Biaxial strain in the (001) plane required for a given in-plane stress of BaO2 (I4/mmm)

At which biaxial strain in the (001) plane does the in-plane stress of BaO2 (I4/mmm) come to −5.14 GPa, within 0.50 GPa? Calculations with PBEsol, performed in GPAW 26.7.0, are used to answer this. Only the following settings can be evaluated: -2.4, -1.2, +1.2 and +2.4 %.

The starting point is −1.2 %. The result there is −2.51 GPa. The value so far is too high. Since more stretching needs more tensile stress, the next run uses −2.4 %, which gives −5.48 GPa.

The result agrees with the target of −5.14 GPa within the tolerance, so no further runs are needed. By interpolation between the runs, a value of exactly −5.14 GPa corresponds to about −2.26 %.